# Minimum direct gap among crystals of three elements

This entry seeks, among 11 crystals of three elements, one with a minimum direct gap of 3.4 eV, within 0.1 eV. The minimum direct gap is calculated for one candidate at a time with LDA in ABINIT. Relaxed structures served as input, obtained beforehand with PBEsol.

Below, the candidates appear with their mean atomic mass, which is known in advance.

```
candidate          mean atomic mass (u)
Cd4Te3Se (P-4m2)                    114
LiNbO3 (R3c)                         30
TiSi2O6 (C2)                         22
CsPbBr3 (I4/mcm)                    116
Zr3Sn3N8 (R-3m)                      53
AlPO4 (P3_121)                       20
Ba3In2O6 (I4/mmm)                    67
Hf3GeO8 (Pmmm)                       61
NaLi5P2 (P3m1)                       15
TaSbO5 (I4mm)                        55
GaPO4 (P3_121)                       27
```

Among crystals of three elements, a higher mean atomic mass has mostly gone with a smaller minimum direct gap in earlier results, and the search uses this to choose.

1. Hf3GeO8 comes first. Its minimum direct gap is 1.5 eV.
2. The value is below the target. A candidate with a lower mean atomic mass, AlPO4 at 20 u, gives 5.6 eV.
3. On a straight line through the previous two results, the target falls at a mean atomic mass of about 42 u. Next is Zr3Sn3N8 (53 u), giving 1.7 eV.
4. A straight line through the last two results puts the target at a mean atomic mass of about 39 u. Of the remaining candidates, LiNbO3 comes nearest (30 u) and gives 3.5 eV.

LiNbO3 meets the target with 3.5 eV, after four runs.